Screening crystals that contain rubidium by formation energy

Problem: which of 8 crystals that contain rubidium has a formation energy of -1.5593 eV/atom, within 0.0400 eV/atom? The formation energy is calculated with PET-OMAD-S+D3(BJ) in UPET 0.3.1, one candidate at a time. From earlier calculations, the mean nearest-neighbour distance of every candidate is known. The values are:

```
candidate,structure,mean nearest-neighbour distance (Å)
Rb2GeSnBr6,P4/mmm,2.940
CsRbPb2Cl6,P4/mmm,2.997
RbMg2AsSe,I-4m2,2.643
CsRbBa2Cl6,P4/mmm,3.169
RbZn2AsSe,I-4m2,2.533
Rb2LuAgI6,Fm-3m,3.124
CsRbAgSbCl6,F-43m,2.812
CsRbSn2Cl6,P4/mmm,2.935
```

Within crystals that contain rubidium, earlier results show that candidates with a larger mean nearest-neighbour distance mostly have a lower formation energy. The next candidate is chosen accordingly.

1. We start with CsRbBa2Cl6. The result is -2.3169 eV/atom.
2. The last result is too low, so the next candidate has a smaller mean nearest-neighbour distance: CsRbSn2Cl6, with 2.935 Å. It gives -1.5436 eV/atom.

The tolerance is met, and the search ends with this crystal.